The task is to find the strain along [0001] under uniaxial stress at which AlGa2In3N6 (P3m1) has a minimum direct gap of 0.45 eV, within 0.01 eV. The runs use r2SCAN in VASP. All structures come from an earlier relaxation with PBEsol, a different method. Results can be obtained for -0.5, 0, +0.5 and +1 %, and for no other settings.

Run one is made at 0 % and gives 0.42 eV. That is too low, and one run alone does not show which way to go, so a second run is made at +1 %. It gives 0.35 eV.

Next comes −0.5 %, the available setting nearest to −0.43 %, where a straight line through the last two runs reaches the target. It gives 0.45 eV. Since this lies within the tolerance of the target value, no further runs are needed.